## Worked example: choosing from crystals that contain lithium by effective electron mass

The task is to find, among 9 crystals that contain lithium, a crystal whose effective electron mass is 0.77 mₑ within 0.03 mₑ. Each candidate is calculated in turn with mBJ, using VASP. All geometries were taken from earlier relaxations with HSE06. For each candidate the minimum direct gap has been calculated before, and the values are listed in the table.

| candidate | minimum direct gap (eV) |
|---|---|
| LiAl2AgSe4 (I-4) | 3.18 |
| Li8GeSnO8 (Amm2) | 5.28 |
| LiAl2AgTe4 (I-4) | 2.64 |
| LiAl2AgS4 (I-4) | 4.06 |
| Li8ZrSnO8 (Amm2) | 5.18 |
| Li8SnPbO8 (Amm2) | 3.49 |
| Li8TiSnO8 (Amm2) | 5.36 |
| Li8SiSnO8 (Amm2) | 5.35 |
| LiScO2 (R-3m) | 6.22 |

In earlier results for crystals that contain lithium, those with a larger minimum direct gap have mostly had a larger effective electron mass, so we choose candidates with this in mind.

Starting with LiAl2AgTe4, the calculation gives 0.25 mₑ.

To bring the value up, we move to LiAl2AgS4, whose minimum direct gap of 4.06 eV is larger. Its result is 0.34 mₑ.

The target has not been reached, and so the next choice is Li8GeSnO8, with a larger minimum direct gap (5.28 eV). This gives 0.78 mₑ.

With this result we have found the crystal sought, and the search ends.